We want to know at which biaxial strain in the (001) plane the strain normal to the plane of ZrHfO4 (Pc) comes to 1.1 %, allowing 0.1 % either way. PET-OMAD-S calculations in UPET 0.3.1 will tell us. Keep in mind that runs exist for -1.6, -0.8, +0.8 and +1.6 % only.

The first run, at +0.8 %, gives -0.5 %.
At this point the result is too low, and a crystal that is stretched in a plane usually gets thinner across it. The search therefore continues with -1.6 %, which yields 1.1 %.
We are within the tolerance now, so the search stops here after two runs.